## Finding the biaxial strain in the (001) plane that gives Zn2BeHgTe4 (Pm) a chosen minimum direct gap

In this search, the setting that changes is the biaxial strain in the (001) plane, and the goal is a minimum direct gap of 0.66 eV for Zn2BeHgTe4 (Pm), within 0.02 eV. All runs use PBEsol in VASP. Only the following settings can be computed: 0, +1.5, +3 and +4.5 %.

The search opens at 0 %, with a result of 0.82 eV.

The first run already used a setting at one end of the available range, and its result came out too high. That leaves only settings on one side to try, so the next run uses +3 %. It gives 0.66 eV. This is close enough to the target of 0.66 eV, so the search stops after two runs.